**Search over biaxial strain in the (0001) plane for a target density in SiGe5Sn2 (P3m1)**

The question was at which biaxial strain in the (0001) plane the density of SiGe5Sn2 (P3m1) reaches 5.263 g/cm³, within 0.010 g/cm³. We answered it with PBEsol calculations in GPAW 26.7.0. Runs were only possible at -2.4, -1.6, -0.8 and 0 %.

Starting at 0 %, we obtained 5.153 g/cm³. Because stretching a crystal usually lowers its density and the last result was too low, the next setting followed directly: -1.6 %. Its run gave 5.290 g/cm³. The target was bracketed by -1.6 % and 0 %. We ran -0.8 % next, between the two, and obtained 5.221 g/cm³. Neither -1.6 % nor -0.8 % gave a result within the tolerance, although 5.263 g/cm³ lay between their results and no setting exists between them. The nearer one was -1.6 %, at 5.290 g/cm³. Interpolating linearly gave roughly -1.29 % for the target.